# Screening crystals of space group P-4m2 for a chosen bulk modulus

Here 12 crystals of space group P-4m2 are screened for a bulk modulus of 199.36 GPa, with a tolerance of 7.00 GPa, by calculating one candidate after the other with PET-MAD-S 1.6 in UPET 0.3.1.

The table below lists the volume per atom for each candidate, taken from earlier calculations.

| candidate | volume per atom (Å³) |
|---|---|
| Zr2GaSb3 | 22.699 |
| Si3Sn | 23.483 |
| Hg2PbP2 | 23.631 |
| HgCdTe2 | 35.349 |
| Ga2PN | 15.467 |
| AlGaIn2Sb2As2 | 28.636 |
| TiVC2 | 12.280 |
| In2PN | 20.162 |
| ReW7 | 16.007 |
| B2PN | 8.793 |
| Al2PN | 14.745 |
| TaSiC2 | 12.213 |

Since earlier results for crystals of space group P-4m2 show that a larger volume per atom mostly comes with a lower bulk modulus, that relation is used to decide which candidate to try. The first candidate is TaSiC2, and its bulk modulus comes out at 207.88 GPa. Being too high, this calls for a candidate with a volume per atom that is larger. TiVC2, at 12.280 Å³, gives 199.06 GPa. That matches the target of 199.36 GPa, and the search ends after two runs.